# Point defects in crystals that contain nitrogen with a desired change in volume per atom

Among 11 point defects in crystals that contain nitrogen, we seek one with a change in volume per atom of 8.32 % ± 0.30 %, computing candidates in turn with WC using Quantum ESPRESSO 7.5. Earlier calculations give the distance to the site's neighbours of each candidate:

<table>
<tr><th>candidate</th><th>crystal structure</th><th>defect</th><th>mean distance to neighbours (Å)</th></tr>
<tr><td>WN</td><td>WC type</td><td>25% La</td><td>2.43</td></tr>
<tr><td>HfNb5N6</td><td>P-6m2</td><td>16.7% C</td><td>2.19</td></tr>
<tr><td>NbN</td><td>NiAs type</td><td>25% F</td><td>2.53</td></tr>
<tr><td>CrFeN2</td><td>P3m1</td><td>25% S</td><td>2.20</td></tr>
<tr><td>TiN</td><td>rock salt</td><td>12.5% Nb</td><td>2.15</td></tr>
<tr><td>Mg6SbPN2</td><td>P4/mmm</td><td>25% O</td><td>2.17</td></tr>
<tr><td>ZrHf3N4</td><td>Pmmm</td><td>25% C</td><td>2.27</td></tr>
<tr><td>MgCN2</td><td>P6_3/mmc</td><td>25% B</td><td>1.33</td></tr>
<tr><td>Hf4CN3</td><td>Cmmm</td><td>25% Zr</td><td>2.29</td></tr>
<tr><td>WMoN2</td><td>P3m1</td><td>12.5% S</td><td>2.49</td></tr>
<tr><td>Zr4HfN5</td><td>I4/mmm</td><td>25% Ti</td><td>2.22</td></tr>
</table>

Earlier results show that point defects in crystals that contain nitrogen with a larger distance to the site's neighbours mostly have a larger change in volume per atom. The selection follows this trend.

We start with ZrHf3N4 with 25% C, whose change in volume per atom comes out as 2.01 %.

The value is too low. NbN with 25% F, with a larger distance to the site's neighbours (2.53 Å), gives 8.22 %.

This crystal meets the target of 8.32 %, ending the search after two runs.